A survey of crystals of space group C2/m that contain palladium for a target Young's modulus

There are 10 crystals of space group C2/m that contain palladium to choose from, and the aim is a Young's modulus of 99.66 GPa, within 6.00 GPa. Each candidate's Young's modulus is computed separately at the PET-OMat-S level in UPET.

The table below lists the formation energy of each candidate, taken from calculations carried out previously.

```
candidate  formation energy (eV/atom)
MnCoPd2                        -0.008
Ni5Pd                           0.037
Ga2Pd3Sb2                      -0.416
Ni7Pd                           0.025
Pd3Pt2                         -0.042
Au4Pd                          -0.077
NaLiPd6                        -0.125
FeNi4Pd2                        0.008
Co5Pd3                          0.080
FeCo2Pd2                        0.024
```

The choice is guided by earlier results for crystals of space group C2/m that contain palladium, in which the Young's modulus is mostly higher where the formation energy is higher.

We begin with FeNi4Pd2, which gives 201.39 GPa. Being too high, the result points towards a lower formation energy. The choice falls on NaLiPd6 (-0.125 eV/atom), which gives 98.98 GPa. This is the crystal that was sought, and the search ends after two runs.